## Search over biaxial strain in the (001) plane for a target mean nearest-neighbour distance of RuO2 (rutile)

Calculations with GFN1-xTB in tblite are used to find the biaxial strain in the (001) plane at which the mean nearest-neighbour distance of RuO2 (rutile) comes to 1.870 Å, within 0.002 Å. For this question, results can be obtained at -3.6, -2.4, -1.2 and 0 % only.

A first run was made at 0 %, giving 1.885 Å.

With the value so far being too high, the search is moved towards -1.2 %, because stretching a crystal usually moves its atoms apart. This run gives 1.870 Å.

The tolerance is met, so the search is ended here.